Among 16 crystals that contain carbon, I searched for an elastic constant C11 of 435.3 GPa within 10.0 GPa, running PET-OMAD-S in UPET for one candidate at a time. For reference, here is the formation energy of every candidate, taken from earlier calculations:

```
candidate         formation energy (eV/atom)
NbGaGeC (R3m)                          0.285
WMoC (P3m1)                           −0.080
Si3Sn2C (I-4m2)                        0.501
Si9C (R3m)                             0.171
Hf2NbC2N (I4mm)                       −1.234
TiMoC2 (P4/mmm)                       −0.491
NbVSiC (R3m)                          −0.512
HfTaNb2C2 (P3m1)                      −0.602
HfTi2CN2 (P3m1)                       −1.631
YMg2PC (P4mm)                         −0.467
Hf4CN2 (I-4m2)                        −1.448
TiTa5C6 (P-3m1)                       −0.754
Si7GeC8 (P3m1)                        −0.183
Ti2NbCN2 (P3m1)                       −1.471
HfMoC2 (P-3m1)                        −0.168
HfTi3C4 (P-43m)                       −0.131
```

Among crystals that contain carbon, a higher formation energy has mostly gone with a lower elastic constant C11 in earlier results, so the search uses that. The calculated elastic constant C11 of HfTi3C4, the first candidate, is 203.2 GPa. Too low. Moving to a lower formation energy, I ran Hf2NbC2N (formation energy −1.234 eV/atom) and got 476.1 GPa. Too high. Moving to a higher formation energy, I ran TiTa5C6 (formation energy −0.754 eV/atom) and got 495.8 GPa. Contrary to the rule of thumb, TiTa5C6 lands further from the target, so more than formation energy matters. Since the value is too high, a higher formation energy is needed. TiMoC2, with −0.491 eV/atom, gives 481.4 GPa. The result is too high. Si7GeC8, whose formation energy is −0.183 eV/atom and so higher, gives 461.0 GPa. That is above target. Next is HfMoC2, with a higher formation energy of −0.168 eV/atom. Result: 436.0 GPa. This crystal meets the target within the tolerance. Total: six runs.